Identifying, among crystals of space group R3 that contain oxygen, a crystal with a given density

The question is which of 9 crystals of space group R3 that contain oxygen has a density of 6.0 g/cm³, within 0.1 g/cm³. The density is calculated with PBE+D3 in SIESTA, one candidate at a time. For all candidates, the mean atomic mass is known beforehand, as shown below.

| candidate | mean atomic mass (u) |
|---|---|
| Lu2AlGaO6 | 54.26 |
| MgZnSi2O6 | 24.18 |
| ZnPO3 | 28.87 |
| CdPO3 | 38.28 |
| Al2GaInO6 | 33.45 |
| ZnCdP2O6 | 33.57 |
| AlGaIn2O6 | 42.23 |
| MgZnGe2O6 | 33.09 |
| MgZnSiGeO6 | 28.64 |

Earlier results for crystals of space group R3 that contain oxygen show that those with a higher mean atomic mass mostly have a higher density, and this trend guided the choice.

1. The initial candidate, ZnCdP2O6, has a calculated density of 3.9 g/cm³.
2. This is too low, so a crystal with a higher mean atomic mass is taken next: AlGaIn2O6, with a mean atomic mass of 42.23 u. It gives 6.4 g/cm³.
3. From the last two results, a linear estimate points to a mean atomic mass of about 40.84 u. Among the crystals not yet calculated, CdPO3 lies nearest, at 38.28 u, and gives 4.0 g/cm³.

The search ended without a match. Taken together, the results and the rule that guided the search place the sought crystal at a mean atomic mass between 38.28 u and 42.23 u, yet none of the remaining candidates falls within that interval. The closest value obtained was that of AlGaIn2O6, at 6.4 g/cm³.